The biaxial strain in the (0001) plane giving LuYO3 (P3m1) a band gap of 5.88 eV (within 0.01 eV) is sought. Each run uses HSE06 in Quantum ESPRESSO. Geometry from a prior relaxation with PBEsol. Runs are available only at -1, 0, +1 and +2 %.

Initial setting 0 %, result 5.96 eV. Value too high. Probe at +2 % to find the direction: 5.81 eV. Estimate by straight line: +1.1 %. Next run at +1 %: 5.88 eV. This is within the tolerance around the target of 5.88 eV, so the search ends here after three runs.